We seek, among 9 germanium-doped crystals that contain sulfur, a crystal whose change in volume per atom is 0.568 %, to within 0.060 %. Candidates are calculated one after another with r2SCAN+D3(BJ)-ATM in the unnamed plane-wave code. For each candidate, the distance to the site's neighbours is already known from previous calculations. The table below shows these values.

```json
[
  {"candidate": "ZnCu2SiS4", "crystal structure": "Pmn2_1", "defect": "Ge-doped, cell of 32 atoms", "mean distance to neighbours (Å)": 2.236},
  {"candidate": "InS", "crystal structure": "Pnnm", "defect": "Ge-doped, cell of 32 atoms", "mean distance to neighbours (Å)": 2.525},
  {"candidate": "SiS2", "crystal structure": "P2_1/c", "defect": "Ge-doped, cell of 36 atoms", "mean distance to neighbours (Å)": 2.222},
  {"candidate": "In4CdP4S", "crystal structure": "R3m", "defect": "Ge-doped, cell of 40 atoms", "mean distance to neighbours (Å)": 2.428},
  {"candidate": "GaS", "crystal structure": "P6_3/mmc", "defect": "Ge-doped, cell of 32 atoms", "mean distance to neighbours (Å)": 2.322},
  {"candidate": "Al4Se3S", "crystal structure": "P3m1", "defect": "Ge-doped, cell of 32 atoms", "mean distance to neighbours (Å)": 2.500},
  {"candidate": "BiAs2S4", "crystal structure": "P1", "defect": "Ge-doped, cell of 28 atoms", "mean distance to neighbours (Å)": 2.468},
  {"candidate": "ZnS", "crystal structure": "P6_3mc", "defect": "Ge-doped, cell of 32 atoms", "mean distance to neighbours (Å)": 2.429},
  {"candidate": "SrCu2SiS4", "crystal structure": "I-42m", "defect": "Ge-doped, cell of 32 atoms", "mean distance to neighbours (Å)": 2.206}
]
```

Among germanium-doped crystals that contain sulfur, a larger distance to the site's neighbours has in earlier results mostly gone together with a smaller change in volume per atom. The search draws on this tendency. The first candidate is Ge-doped Al4Se3S. Its change in volume per atom comes out as −0.335 %. The next candidate, Ge-doped GaS, has a smaller distance to the site's neighbours of 2.322 Å, since the last result was too low. It gives −0.132 %. Since the value is too low, the next candidate should have a smaller distance to the site's neighbours. For Ge-doped SiS2 (2.222 Å), the result is 0.578 %. This meets the target of 0.568 % within the tolerance. The crystal sought has been found after three runs.